**Screening lanthanum-doped crystals for a desired substitution energy**

This search covers 9 lanthanum-doped crystals. The target is a substitution energy of 0.96 eV, within 0.08 eV, calculated with PBEsol in VASP 6.6.1 for one candidate at a time.

The distance to the site's neighbours of every candidate is known from previous calculations and is tabulated as follows.

```
candidate,crystal structure,defect,mean distance to neighbours (Å)
Ba3SrNb2O9,P-3m1,"La-doped, cell of 30 atoms",2.84
SrPd5,P6/mmm,"La-doped, cell of 36 atoms",3.31
YNi,Pnma,"La-doped, cell of 32 atoms",2.90
TiNiSn,half-Heusler,"La-doped, cell of 24 atoms",2.69
SrAg2Si2,I4/mmm,"La-doped, cell of 25 atoms",3.32
SrPtSi,P2_13,"La-doped, cell of 24 atoms",3.61
YTaBe2Si2,P-3m1,"La-doped, cell of 24 atoms",3.01
BaSrZrGeO6,F-43m,"La-doped, cell of 40 atoms",2.75
SrSi2,I4_1/amd,"La-doped, cell of 30 atoms",3.24
```

Previous calculations on lanthanum-doped crystals show a tendency for the substitution energy to be lower when the distance to the site's neighbours is larger, and this informs the selection.

For the first candidate, La-doped SrPtSi, the substitution energy is found to be -0.46 eV.

Since the result is too low, La-doped SrSi2 is chosen next for its smaller distance to the site's neighbours of 3.24 Å. The result is -0.97 eV.

The result for La-doped SrSi2 moved away from the target, contrary to the rule of thumb. The distance to the site's neighbours therefore does not decide the matter alone. The search continues. Since the result is too low, La-doped TiNiSn is chosen next for its smaller distance to the site's neighbours of 2.69 Å. The result is 1.18 eV.

By a linear estimate from the last two results, the target corresponds to a distance to the site's neighbours of about 2.75 Å. The nearest remaining candidate is La-doped BaSrZrGeO6, at 2.75 Å. It gives 0.94 eV.

This crystal is the one sought, and the search ends here.